**Which of the elemental crystals meets a target Debye temperature?**

This study searches 9 elemental crystals for a Debye temperature of 503.2 K within 7.0 K. Each candidate is evaluated in turn with vdW-DF-C09 as implemented in SIESTA.

The candidates are listed below together with their mean nearest-neighbour distance, as obtained in earlier calculations.

| candidate | mean nearest-neighbour distance (Å) |
|---|---|
| Rh (fcc) | 2.679 |
| Mo (bcc) | 2.718 |
| Co (fcc) | 2.453 |
| Si (R-3) | 2.381 |
| Pd (fcc) | 2.739 |
| Ir (fcc) | 2.717 |
| Si (Ia-3) | 2.359 |
| Fe (bcc) | 2.422 |
| Si (Cmcm) | 2.360 |

The choice of candidates is guided by the observation, from earlier results for elemental crystals, that a larger mean nearest-neighbour distance tends to coincide with a lower Debye temperature. We begin with Si (Ia-3), for which the Debye temperature is 604.5 K. Since the result lies above the target, the next candidate should have a larger mean nearest-neighbour distance. The choice is Co (2.453 Å), giving 537.3 K. As this exceeds the target, a crystal with a larger mean nearest-neighbour distance is chosen next: Rh, with 2.679 Å, which gives 509.2 K. This crystal therefore meets the criterion of 503.2 K, and the search concludes after three runs.